Dependence of the minimum direct gap of LaCuS2 (P2_1/c) on the pressure

At what pressure does the minimum direct gap of LaCuS2 (P2_1/c) come to 2.65 eV, within 0.02 eV? To find out, calculations were run with B3LYP in VASP. The atomic positions and cell shapes were optimized in advance with another method, PBEsol. Calculations are available only at the settings 0, 4, 8 and 16 GPa.

The initial run is made at 0 GPa and gives 2.70 eV. First run: extreme setting, value too high. Only the settings on one side remain, so 8 GPa comes next. Result: 2.52 eV. A linear estimate from the last two results places the target near 2.2 GPa. The closest setting that can be used is 4 GPa, and it yields 2.64 eV. That result is within the tolerance, and the search is complete after three runs.